Calculations with r2SCAN in VASP 6.6.1 were run to find the strain along [110] under uniaxial stress that brings the volume per atom of VO2 (rutile) to 9.71 Å³, within 0.01 Å³. Calculations can only be run at -1.5, -0.75, 0, +0.75 and +1.5 %.

With the first setting, 0 %, the value is 9.76 Å³. So far the value is too high. Since stretching a crystal usually gives it more volume, the next setting lies on the side that corrects this, and -1.5 % gives 9.66 Å³. Drawing a straight line through the last two results puts the target near -0.75 %, so the next run is at -0.75 %. It gives 9.71 Å³. That is close enough to 9.71 Å³, so the search stops after three runs.